Lattice parameter a of SrCaSi (Pnma) versus pressure: search for a target value

We search for the pressure that brings the lattice parameter a of SrCaSi (Pnma) to 7.547 Å, within 0.030 Å, using r2SCAN calculations in the unnamed plane-wave code. Calculations are available only at 0, 2, 4 and 8 GPa.

The first run, at 0 GPa, gives 8.097 Å.

The current value is too high, and pressure usually shortens the lattice parameters. The search therefore moves to 4 GPa, which yields 7.797 Å.

A straight line through the last two runs reaches the target at about 7.3 GPa. The nearest available setting, 8 GPa, gives 7.529 Å.

The result is within tolerance, which ends the search after three runs.

The table lists every run above in the order carried out.

```
pressure (GPa)	a (Å)
0	8.097
4	7.797
8	7.529
```